Among 10 crystals that contain copper, a crystal with a density of 11.030 g/cm³, within 0.300 g/cm³, was sought by calculating the density of one candidate after another with PBEsol in VASP 6.6.1.

The candidates are listed below together with their known mean atomic masses.

<table>
<tr><th>candidate</th><th>structure</th><th>mean atomic mass (u)</th></tr>
<tr><td>Cu3Si4O12</td><td>Im-3</td><td>26.1</td></tr>
<tr><td>Sr2CuTeO6</td><td>I4/m</td><td>46.2</td></tr>
<tr><td>LiAl2Cu</td><td>P-3m1</td><td>31.1</td></tr>
<tr><td>CuSi2N3</td><td>Cmc2_1</td><td>27.0</td></tr>
<tr><td>Ni2Cu</td><td>P-3m1</td><td>60.3</td></tr>
<tr><td>InCuPtPb</td><td>F-43m</td><td>145.2</td></tr>
<tr><td>Cu3Sn</td><td>Fm-3m</td><td>77.3</td></tr>
<tr><td>K4CuAgP2</td><td>C2/m</td><td>48.7</td></tr>
<tr><td>Cu2Ge</td><td>P4/nmm</td><td>66.6</td></tr>
<tr><td>CoNi2Cu2</td><td>R-3m</td><td>60.7</td></tr>
</table>

The choice was guided by earlier results for crystals that contain copper, in which a higher mean atomic mass usually accompanied a higher density.

For Cu3Si4O12, the first crystal calculated, the density is 5.125 g/cm³. The value being too low, the search turns to Cu2Ge, which has a higher mean atomic mass (66.6 u). Its calculated value is 8.258 g/cm³. This is too low, so a crystal with a higher mean atomic mass is taken next: Cu3Sn, with a mean atomic mass of 77.3 u. It gives 9.244 g/cm³. The result lies below the target, and the search moves to a higher mean atomic mass. For InCuPtPb (145.2 u) the calculation yields 12.847 g/cm³. The search ended without a match. Taken together, the results and the rule that guided the search place the sought crystal at a mean atomic mass between 77.3 u and 145.2 u, yet none of the remaining candidates falls within that interval. The closest value obtained was that of Cu3Sn, at 9.244 g/cm³.